Finding the pressure that gives MgSn5O6 (P4mm) the wanted density

We want to find the pressure at which MgSn5O6 (P4mm) has a density of 6.48 g/cm³, within 0.05 g/cm³. The runs are done with PET-MAD-S 1.6+D3(BJ) in UPET 0.3.1. Keep in mind that calculations are available only at 0, 3, 4.5 and 6 GPa, so the answer has to be one of these settings.

At 0 GPa, the first calculation yields 5.59 g/cm³. So far the result is too low. Recall that pressure raises the density. Following that, we try 3 GPa next and obtain 6.19 g/cm³.

From the last two runs, a linear estimate gives roughly 4.4 GPa. The closest available choice is 4.5 GPa, where we find 6.46 g/cm³. The target is met within the tolerance, and the search is complete.